## Searching among crystals that contain gallium for a target minimum direct gap

Among 11 crystals that contain gallium, we look for a minimum direct gap of 3.085 eV, within 0.060 eV. The minimum direct gap of each candidate is calculated in turn, with PBE0@PBE in GPAW 26.7.0. The structures used here had already been relaxed with another method, PBE+D3(BJ). Here are the candidates together with their known mean atomic mass.

```json
[
  {"candidate": "GaB5P2N4", "structure": "Amm2", "mean atomic mass (u)": 20.1},
  {"candidate": "GaS", "structure": "P6_3/mmc", "mean atomic mass (u)": 50.9},
  {"candidate": "GaS", "structure": "P6_3mc", "mean atomic mass (u)": 50.9},
  {"candidate": "Ga4Se3S", "structure": "P3m1", "mean atomic mass (u)": 68.5},
  {"candidate": "GaSe", "structure": "R3m", "mean atomic mass (u)": 74.3},
  {"candidate": "GaB3PN3", "structure": "Cm", "mean atomic mass (u)": 21.9},
  {"candidate": "Ga4In4Se5S3", "structure": "P3m1", "mean atomic mass (u)": 76.8},
  {"candidate": "GaS", "structure": "R-3m", "mean atomic mass (u)": 50.9},
  {"candidate": "GaIn3Se2S2", "structure": "P3m1", "mean atomic mass (u)": 79.5},
  {"candidate": "GaInSe2", "structure": "P-3m1", "mean atomic mass (u)": 85.6},
  {"candidate": "GaSBr", "structure": "Pmmn", "mean atomic mass (u)": 60.6}
]
```

Earlier results for crystals that contain gallium suggest a trend: a higher mean atomic mass usually comes with a smaller minimum direct gap. The choice of candidates follows this trend.

Our first calculation is for GaSe, with a result of 1.951 eV. We fell short, so next comes GaB3PN3, whose mean atomic mass of 21.9 u is lower. Its result is 3.201 eV. That is too high, so we turn to a crystal with a higher mean atomic mass: GaS (P6_3mc), with 50.9 u. It gives 3.099 eV. This result agrees with 3.085 eV within the tolerance, and the search ends with this crystal after three runs.